InTlBi2 (P3m1): setting the density by varying the pressure

At which pressure does the density of InTlBi2 (P3m1) come to 7.8 g/cm³, within 0.1 g/cm³? This was determined from PBEsol calculations in VASP. Only a fixed set of settings can be used for the runs, namely 0, 1.5, 3 and 6 GPa.

A first calculation was made at 6 GPa, giving 8.9 g/cm³. The value so far is too high. Since pressure raises the density, the next run uses 3 GPa, which gives 8.4 g/cm³. The linear estimate based on the last two points is about −0.6 GPa. Since 0 GPa is the nearest setting that can be used, it was run next and yields 7.8 g/cm³. This falls within the tolerance, so the search is complete after three runs.